We sought the biaxial strain in the (0001) plane at which the Fermi velocity of TiCu (WC type) reached 3.36 ×10⁵ m/s to within 0.02 ×10⁵ m/s, using LDA calculations in Quantum ESPRESSO. Only the settings -2.4, -1.6, -0.8 and 0 % were accessible to the calculations.

At 0 %, the first result was 3.09 ×10⁵ m/s. Because the first run, at an extreme setting, already gave a value that was too low, the search could only move in one direction. −0.8 % came next and gave 3.23 ×10⁵ m/s. A linear estimate from the last two runs put the target near −1.54 %, so we ran at −1.6 %, the closest setting available. It gave 3.37 ×10⁵ m/s. This met the target of 3.36 ×10⁵ m/s within the tolerance after three runs in total.

All runs are collected in the following table in the order they were carried out.

| strain (%) | mean Fermi velocity (×10⁵ m/s) |
|---|---|
| 0 | 3.09 |
| −0.8 | 3.23 |
| −1.6 | 3.37 |